A density to order: picking from crystals of space group Cm

To find which of 9 crystals of space group Cm reaches a density of 3.56 g/cm³, to within 0.09 g/cm³, the candidates go through PBEsol calculations in VASP one at a time.

For each candidate, the table below gives its mean atomic mass, which is known beforehand.

| candidate | mean atomic mass (u) |
|---|---|
| Si2Ge7Sn3 | 76.7 |
| Al2GaSb2P | 66.4 |
| Cs4As3Cl3 | 86.3 |
| Al3GaS6 | 34.3 |
| AlB3PN3 | 16.6 |
| LaScTi2O6 | 37.6 |
| Bi3SbTe5Se | 146.6 |
| GaInH6N2F6 | 20.8 |
| B6P5N | 19.5 |

Earlier results for crystals of space group Cm show that those with a higher mean atomic mass mostly have a higher density. This guides the choice of the next candidate. The first candidate is Bi3SbTe5Se, with a density of 7.55 g/cm³. The result is too high. Aiming lower, we pick a candidate with a lower mean atomic mass, namely LaScTi2O6 with 37.6 u, and obtain 5.22 g/cm³. The value is above the target, so the next choice is B6P5N, with a lower mean atomic mass of 19.5 u, and it gives 3.08 g/cm³. A linear estimate from the last two results points to a mean atomic mass near 23.6 u. The closest remaining candidate is GaInH6N2F6, with 20.8 u, and its result is 3.48 g/cm³. This is the crystal the search was looking for, found after four runs.